Which of 8 crystals of space group Im-3m that contain gold has a lattice parameter a of 6.5648 Å, to within 0.0600 Å? To answer this, candidates are calculated one after another with MACE-MPA-0, using MACE 0.3.16.

The table below gives the known mean atomic mass for every candidate.

```json
[
  {"candidate": "Mg4Ag3Au", "mean atomic mass (u)": 77.22},
  {"candidate": "FeAu7", "mean atomic mass (u)": 179.33},
  {"candidate": "NbAu7", "mean atomic mass (u)": 183.96},
  {"candidate": "Al12Ag3Au", "mean atomic mass (u)": 52.77},
  {"candidate": "Al12AgAu3", "mean atomic mass (u)": 63.91},
  {"candidate": "TaAu7", "mean atomic mass (u)": 194.97},
  {"candidate": "Au7Mo", "mean atomic mass (u)": 184.34},
  {"candidate": "Ca3Au8", "mean atomic mass (u)": 154.18}
]
```

Earlier results for crystals of space group Im-3m that contain gold show that those with a higher mean atomic mass mostly have a smaller lattice parameter a, and this guides the choice of candidates.

The search started from NbAu7, for which the calculated lattice parameter a is 6.6467 Å. The last result is too high, so a crystal with a higher mean atomic mass was taken next: Au7Mo, with a mean atomic mass of 184.34 u. It gave 6.6229 Å. This identifies the crystal sought, and no further candidates need to be examined.